Which of 11 crystals that contain tin has a band gap of 1.5 eV, within 0.1 eV? The band gap is calculated with TASK in GPAW, one candidate at a time. The structures were not relaxed with the method used here but were obtained earlier with rev-vdW-DF2. For all candidates the mean atomic mass is known in advance:

```
candidate,structure,mean atomic mass (u)
Ge5Sn3TeSe7,Pm,87.48
Sn4TeSeS2,Pmm2,93.19
PbSnS2,Cm,97.51
Zn5Sn3TeSe7,Pm,85.21
SrSnO2,P4mm,59.58
Sn3Pb5TeSe7,Pm,129.53
PbSnS2,R-3m,97.51
GeSnO2,Cmc2_1,55.83
Ge2Sn2Se3S,Pm,81.46
Sn2S3,Pnma,66.72
Ge2Sn2TeSe2S,Pm,87.54
```

For crystals that contain tin, earlier results suggest that a higher mean atomic mass usually comes with a smaller band gap, so the choice follows that trend.

First, Zn5Sn3TeSe7 is calculated, with a band gap of 2.3 eV. Since the value exceeds the target, we turn to a crystal with a higher mean atomic mass, PbSnS2 (Cm) (97.51 u). Its result is 0.6 eV. Joining the last two results by a straight line gives a mean atomic mass of about 91.00 u for the target. Among those left, Sn4TeSeS2 is closest, at 93.19 u, and it gives 0.7 eV. This is too low, so a crystal with a lower mean atomic mass is taken next: Ge5Sn3TeSe7, with 87.48 u. It gives 1.1 eV. Taken together, the results so far and the rule that guided the search place the wanted crystal at a mean atomic mass between 85.21 u and 87.48 u. None of the untried candidates falls in that range, so the search ends without a match. The closest result was that of Ge5Sn3TeSe7, at 1.1 eV.